At which biaxial strain in the (10-10) plane does KSnAs (P6_3mc) attain a density of 4.187 g/cm³, within 0.010 g/cm³? r2SCAN calculations in VASP 6.6.1 address this. We considered exclusively the values -2, -1, 0, +1 and +2 %.

Starting from 0 %, the result is 4.067 g/cm³.

Because stretching a crystal usually lowers its density, a result that is too low points to −1 % as the next setting. This run gives 4.126 g/cm³.

Next comes −2 %, the setting closest to the linear estimate of about −2.0 %. It gives 4.186 g/cm³.

Agreement with the target of 4.187 g/cm³ is within the tolerance, which concludes the search after three runs.

All runs described above are listed below in the order in which they were performed.

```
strain (%)  density (g/cm³)
0                     4.067
−1                    4.126
−2                    4.186
```